For 14 crystals that contain gallium, the question is which one has a band gap of 1.23 eV within 0.10 eV. Runs use PBEsol with VASP 6.6.1, one crystal at a time.

Known formation energy of the candidates, from earlier calculations:

```
candidate       structure  formation energy (eV/atom)
YScGa2O6            P-3m1                     −2.7986
NaGaSO               P3m1                     −0.9415
Al2Ga4SbAs3P2          Cm                     −0.3059
Ga4In3Sb7             R3m                     −0.0755
Ga3In2As5             R3m                     −0.2382
Sr3TaGa3Si2O14       P321                     −2.7682
Ga2TeSe              R-3m                     −0.2905
Ga4Cl7               R-3m                     −0.9396
Sc7Ga5Ge6O30           P1                     −2.4848
Mn12AlGa3           Im-3m                      0.0109
Gd2AlGaO6            C2/m                     −2.9361
Al3GaS6                Cm                     −0.9719
Ga2BiN3              Imm2                     −0.0521
Ga4In4SbAs6P           Pm                     −0.1925
```

Among crystals that contain gallium, a higher formation energy has mostly gone with a smaller band gap in earlier results. The choice of the next candidate relies on this, within crystals that contain gallium only.

Sc7Ga5Ge6O30 comes first and gives 3.26 eV. The next candidate, Ga4Cl7, has a higher formation energy of −0.9396 eV/atom and gives 2.82 eV. Too high: the search moves to a higher formation energy, choosing Mn12AlGa3 (0.0109 eV/atom). The result is 0.00 eV. A linear estimate through the last two points gives a formation energy of about −0.4037 eV/atom, so Al2Ga4SbAs3P2, at −0.3059 eV/atom, is next. It yields 0.42 eV. Search ended without a match. The results so far and the search rule place the wanted crystal at a formation energy between −0.9396 eV/atom and −0.3059 eV/atom, but none of the untried candidates falls in that range. The closest result was that of Al2Ga4SbAs3P2, at 0.42 eV.